Target: a maximum zone-centre phonon frequency without LO shift of 812.29 cm⁻¹, within 20.00 cm⁻¹, among 12 crystals of two elements. Candidates are computed one by one using AM05 in Quantum ESPRESSO 7.5.

The known mean atomic mass of each candidate:

| candidate | mean atomic mass (u) |
|---|---|
| LaTe (rock salt) | 133 |
| LaSc2 (cubic Laves) | 76 |
| Ti2N (CdI2 type) | 37 |
| SiGe (zinc blende) | 50 |
| InRh (CsCl type) | 109 |
| PbTe (rock salt) | 167 |
| BiTe (rock salt) | 168 |
| GeO2 (rutile) | 35 |
| HfN (rock salt) | 96 |
| ZrN (rock salt) | 53 |
| Mg3In (Cu3Au type) | 47 |
| Ir3Si (Cu3Au type) | 151 |

Earlier results for crystals of two elements show that those with a higher mean atomic mass mostly have a lower maximum zone-centre phonon frequency without LO shift, which guides the choice. The first candidate is InRh, with a maximum zone-centre phonon frequency without LO shift of 180.95 cm⁻¹. Below the target, hence GeO2 next, whose mean atomic mass of 35 u is lower. Result: 809.11 cm⁻¹. That matches 812.29 cm⁻¹ within tolerance, and this crystal is the one looked for, found after two runs.